Search among films that contain tantalum for a target ionisation energy

Runs with HSE06 in VASP are used to find a crystal with an ionisation energy of 4.748 eV, within 0.200 eV. There are 9 films that contain tantalum to choose from, and they are calculated one at a time. The structures used here come from an earlier relaxation with r2SCAN. Earlier calculations give the band gap for every candidate. They are listed below.

```
candidate      crystal structure    film  band gap (eV)
ScTaO4(100)                I-4m2   3.9 Å          5.809
Ta2CoO6(001)            P4_2/mnm  18.0 Å          3.744
Mg2TaN3(010)                C2/m   4.6 Å          0.268
LiTaO3(11-20)                R3c   7.8 Å          4.608
TaNbP2(010)                   Pc  14.1 Å          0.218
LiTaO2(11-20)           P6_3/mmc   4.3 Å          0.342
TaInO4(010)                 P2/c  11.6 Å          4.757
TaVO5(010)                P2_1/m   9.3 Å          2.618
TaAs(110)                 I4_1md   6.1 Å          0.151
```

For films that contain tantalum, earlier results link band gap and ionisation energy. A higher value of one mostly comes with a higher value of the other. The choice of candidates follows this.

Candidate 1 is TaInO4(010), with an ionisation energy of 8.087 eV.

This result is too high. A crystal with a smaller band gap is therefore next. This is Mg2TaN3(010), with a band gap of 0.268 eV. It gives 4.809 eV.

This is within the tolerance. This crystal is the one sought.